### Minimum direct gap screening across crystals that contain silicon

Among 11 crystals that contain silicon, a crystal with a minimum direct gap of 2.40 eV ± 0.10 eV is sought. Candidates are calculated one by one with PBEsol in PySCF. The calculations used structures previously relaxed with r2SCAN.

The following table gives the mean atomic mass, known beforehand, for every candidate.

| candidate | structure | mean atomic mass (u) |
|---|---|---|
| SiGe4SnN8 | Pm | 39 |
| Si9Pb | I-4 | 46 |
| OsSi | P2_13 | 109 |
| Si2GeC3 | P6_3mc | 27 |
| SiC | R-3m | 20 |
| RuSi | zinc blende | 65 |
| SiGe | Pmma | 50 |
| Si5SnC6 | P3m1 | 28 |
| Si2PbC3 | P6_3mc | 50 |
| SiC | P6_3mc | 20 |
| SiO2 | P4_12_12 | 20 |

The selection uses a trend seen in earlier results for crystals that contain silicon: a higher mean atomic mass mostly comes with a smaller minimum direct gap.

The search begins with Si9Pb, for which the calculated minimum direct gap is 1.03 eV. Below target, so the next choice is Si5SnC6, with a lower mean atomic mass of 28 u. It yields 2.44 eV. This crystal satisfies the tolerance for the target value 2.40 eV, which ends the search after two runs.